## Finding the strain along [0001] under uniaxial stress that gives GaAlAs2 (R3m) a chosen volume per atom

The aim is to find the strain along [0001] under uniaxial stress at which GaAlAs2 (R3m) has a volume per atom of 23.644 Å³, within 0.010 Å³. The runs use SevenNet-l3i5 in SevenNet. The possible settings are -2.25, -1.5, -0.75 and 0 %. Values between them were not calculated.

A first calculation at 0 % yields 23.735 Å³. So far the value was too high. The search moved to -1.5 % because stretching a crystal usually gives it more volume. This run gave 23.559 Å³. A straight line through the last two runs reaches the target at about -0.78 %. The nearest available setting is -0.75 %. It gives 23.647 Å³. The value is within the tolerance of the target, so the search stopped.